**The maximum zone-centre phonon frequency without LO shift across crystals of three elements and the search for a desired value**

Which of 13 crystals of three elements attains a maximum zone-centre phonon frequency without LO shift of 550.5 cm⁻¹, within a tolerance of 20.0 cm⁻¹? Candidates are calculated in turn, at the r2SCAN level in the unnamed code.

Previous calculations provide the volume per atom for all of the candidates. These values are given below.

| candidate | volume per atom (Å³) |
|---|---|
| SiSnAs2 (I-42d) | 24.330 |
| InPd2Sn (P4/mmm) | 18.620 |
| ZnAl2Se4 (I-4) | 24.183 |
| SrTiO3 (P4mm) | 11.951 |
| Cd2SnO4 (Imma) | 14.002 |
| Ti2SiGe (C2/m) | 15.178 |
| LiNbO3 (P4mm) | 12.556 |
| GaAgO2 (P6_3/mmc) | 11.968 |
| CuInS2 (R3m) | 21.245 |
| Na3PO4 (I-42m) | 13.493 |
| LaSi2Ge2 (P-3m1) | 21.713 |
| Ga3In2P5 (R3m) | 22.416 |
| TiWN (P3m1) | 12.088 |

Earlier results for crystals of three elements show that those with a larger volume per atom mostly have a lower maximum zone-centre phonon frequency without LO shift, and this guides the choice of candidate.

For Ga3In2P5, the first crystal calculated, the maximum zone-centre phonon frequency without LO shift is 380.0 cm⁻¹.

As the result falls short of the target, the next candidate should have a smaller volume per atom. InPd2Sn, with 18.620 Å³, yields 170.6 cm⁻¹.

Against expectation, InPd2Sn lies further from the target than before, which shows that the volume per atom alone does not decide the outcome. We proceed with the search. The next candidate, SrTiO3, has a smaller volume per atom, namely 11.951 Å³, since the last result was too low. Its value is 551.0 cm⁻¹.

The target of 550.5 cm⁻¹ is reached by SrTiO3, at 551.0 cm⁻¹, after three runs in all.